### Picking one of the films with (100) faces by its work function

Here we search 11 films with (100) faces for a work function of 3.976 eV. The tolerance is 0.040 eV. We calculate one candidate after the other with PBE in CP2K.

From earlier calculations, each candidate has a known mean nearest-neighbour distance. The table collects them.

<table>
<tr><th>candidate</th><th>crystal structure</th><th>film</th><th>mean nearest-neighbour distance (Å)</th></tr>
<tr><td>CdPtPb(100)</td><td>P4/nmm</td><td>11.8 Å</td><td>2.7778</td></tr>
<tr><td>InSn2(100)</td><td>P2_1</td><td>8.9 Å</td><td>3.1162</td></tr>
<tr><td>WMoSi2Ge2(100)</td><td>–</td><td>8 Å, Ge at the surface</td><td>2.6274</td></tr>
<tr><td>PdIrGe(100)</td><td>P4/nmm</td><td>5.8 Å</td><td>2.4959</td></tr>
<tr><td>OsB2(100)</td><td>Pmmn</td><td>7.2 Å</td><td>1.8979</td></tr>
<tr><td>RuAs2(100)</td><td>Pnnm</td><td>5.4 Å</td><td>2.3885</td></tr>
<tr><td>Y3CuAu(100)</td><td>–</td><td>8 Å, Cu at the surface</td><td>2.8625</td></tr>
<tr><td>TiSi(100)</td><td>Cmmm</td><td>5.4 Å</td><td>2.6429</td></tr>
<tr><td>LiNiP(100)</td><td>–</td><td>8 Å, Li at the surface</td><td>2.3192</td></tr>
<tr><td>PtGe2(100)</td><td>Pnnm</td><td>5.8 Å</td><td>2.4679</td></tr>
<tr><td>LaPdRuSn2(100)</td><td>I-4m2</td><td>8.9 Å</td><td>2.7018</td></tr>
</table>

Among films with (100) faces, a larger mean nearest-neighbour distance mostly goes with a smaller work function, according to earlier results. That helps us pick the next candidate.

We start with RuAs2(100). The result is 4.778 eV.

We are above the target. So we look for a larger mean nearest-neighbour distance. Y3CuAu(100), at 2.8625 Å, gives 3.352 eV.

Using a straight line through the last two results, we aim for a mean nearest-neighbour distance near 2.6551 Å. The best match left is TiSi(100), at 2.6429 Å. It gives 3.996 eV.

So the search ends here, after three runs. This is the crystal we wanted.